At what pressure does ZnTe (P6_3mc) reach a band gap of 1.58 eV, within 0.02 eV? I worked it out with PBEsol calculations in ABINIT 10.8.3. The only settings I can do runs at are 0, 1, 2 and 4 GPa.

My first run was at 0 GPa, which gives 1.26 eV.

A run at one limit of the range gave a value that is too low. The search can only move inward from there. Next comes 2 GPa, with a result of 1.43 eV.

From a linear estimate on the last two runs, the target should be at about 3.8 GPa. I went with 4 GPa, the nearest option, and it gives 1.59 eV.

Since this is within the tolerance, I ended the search here.